For CdS (wurtzite), the biaxial strain in the (11-20) plane is sought at which the minimum direct gap comes to 0.961 eV (within 0.005 eV). The runs use PBEsol+D3(BJ)+SOC in GPAW 26.7.0. All calculations use structures relaxed earlier with r2SCAN. Only the settings 0, +0.5, +1 and +1.5 % are available for runs.

Starting at 0 %, the result is 0.994 eV. Since the first run sat at one end of the range and came out too high, only the settings on the opposite side are left. +0.5 % is next and gives 0.964 eV. This matches the target of 0.961 eV within the tolerance, so the search ends after two runs.